Searching among crystals of four elements for a chosen band gap

This section asks which of 8 crystals of four elements reaches a band gap of 3.9 eV, to within 0.2 eV. Candidates are calculated one by one with r2SCAN+D3(BJ)-ATM in the unnamed plane-wave code. Before these calculations, all structures were relaxed with r2SCAN. For all candidates, the mean atomic mass is known in advance. It is listed in the following table.

| candidate | structure | mean atomic mass (u) |
|---|---|---|
| Ba2TiRuO6 | P4/mmm | 52.0 |
| ScZnGaO4 | R3m | 34.9 |
| Lu2ScAlO6 | C2/m | 51.8 |
| YScNb2O8 | I-4 | 37.3 |
| K2TaNbO6 | Cm | 44.8 |
| MgAlGaO4 | Cm | 26.4 |
| Ga2In2AsN3 | R3m | 60.8 |
| Zr2SiGeO8 | I-4m2 | 34.3 |

The choice of candidates rests on earlier results for crystals of four elements. In these, the band gap is mostly smaller where the mean atomic mass is higher. The first calculation is for K2TaNbO6. It yields a band gap of 2.6 eV. Since the result is too low, YScNb2O8 is chosen next for its lower mean atomic mass of 37.3 u. It yields 4.0 eV. The target was 3.9 eV, and this result lies within the tolerance. This crystal is therefore the one that was sought.